The task: find the strain along [001] under uniaxial stress at which the volume per atom of ZrSiO4 (I4_1/amd) comes to 10.90 Å³, within 0.01 Å³. The runs use PBEsol in VASP. Each run must use one of the listed settings. These are -2.25, -1.5, -0.75 and 0 %.

The first run, at 0 %, gives 10.92 Å³.

We know that stretching a crystal usually gives it more volume. The current value is too high. This points to −0.75 % as the next setting. The result is 10.89 Å³. It meets the tolerance. In total the search took two runs.